# Picking out one of the crystals of space group R-3m by its effective hole mass

Among 8 crystals of space group R-3m, I looked for one with an effective hole mass of 0.868 mₑ (within 0.030 mₑ), calculating the candidates one after another with WC in FLEUR. The geometries used here come from an earlier relaxation with PBEsol.

The table below lists the band gap for each candidate, taken from earlier calculations.

| candidate | band gap (eV) |
|---|---|
| Li9PN2 | 0.966 |
| YSc2InN4 | 0.663 |
| CaMgO2 | 4.343 |
| Al4C3 | 1.283 |
| LiYTe2 | 0.744 |
| KYO2 | 3.993 |
| CaPbSe2 | 1.263 |
| YSc2Al2N5 | 0.353 |

Among crystals of space group R-3m, earlier results indicate that a larger band gap usually goes with a larger effective hole mass. That trend is used to guide the search.

The first candidate is CaPbSe2, and its effective hole mass comes out at 0.268 mₑ.

As the result lies below the target, the search continues with CaMgO2, where the band gap is larger at 4.343 eV, and obtains 0.877 mₑ.

This is the crystal we were looking for, so the search stops here.